## Locating a given minimum direct gap among crystals of space group P2_13

A search was made among 10 crystals of space group P2_13 for a minimum direct gap of 3.01 eV, within 0.10 eV, with each candidate calculated in turn using PBEsol in GPAW 26.7.0.

The table below gives the mean nearest-neighbour distance of every candidate, as known from previous calculations.

| candidate | mean nearest-neighbour distance (Å) |
|---|---|
| ZrSO | 2.24 |
| IrSbTe | 2.64 |
| OsSi | 2.38 |
| WSnO4 | 1.84 |
| HfSO | 2.24 |
| RhPSe | 2.33 |
| RuSi | 2.39 |
| WPbO4 | 1.87 |
| CO2 | 1.25 |
| RhSbS | 2.46 |

Earlier work on crystals of space group P2_13 had shown a general tendency for a larger mean nearest-neighbour distance to accompany a smaller minimum direct gap, and the search followed this tendency. The first candidate was IrSbTe, whose minimum direct gap came out as 1.06 eV. As the value fell short of the target, the next candidate was ZrSO, whose mean nearest-neighbour distance was smaller at 2.24 Å. The result was 3.02 eV. With this result the search was complete, as the crystal met the target.